The goal is to find, among 11 crystals of space group I4_1/amd, a crystal with a minimum direct gap of 1.690 eV. A deviation of 0.200 eV is accepted. The minimum direct gap of each candidate is computed separately with HSE06 in VASP 6.6.1. Structural relaxation was done separately, using PBEsol.

The known mean atomic mass of each candidate is given in the following table.

<table>
<tr><th>candidate</th><th>mean atomic mass (u)</th></tr>
<tr><td>CuCl</td><td>49</td></tr>
<tr><td>ScSbO4</td><td>38</td></tr>
<tr><td>SnSiO4</td><td>35</td></tr>
<tr><td>CeO2</td><td>57</td></tr>
<tr><td>ScAsO4</td><td>31</td></tr>
<tr><td>ScPO4</td><td>23</td></tr>
<tr><td>ScNO4</td><td>20</td></tr>
<tr><td>ZrSiO4</td><td>31</td></tr>
<tr><td>MgHfN2</td><td>58</td></tr>
<tr><td>NaLaS2</td><td>57</td></tr>
<tr><td>SiGeO4</td><td>27</td></tr>
</table>

Earlier results indicate a rule for crystals of space group I4_1/amd. Those with a higher mean atomic mass mostly show a smaller minimum direct gap. The search relies on this rule.

The calculation for NaLaS2 comes first. It yields 3.300 eV.

The value is above the target. The next candidate needs a higher mean atomic mass. MgHfN2 has 58 u and gives 1.779 eV.

This matches the target of 1.690 eV within the tolerance. It is the crystal that was sought.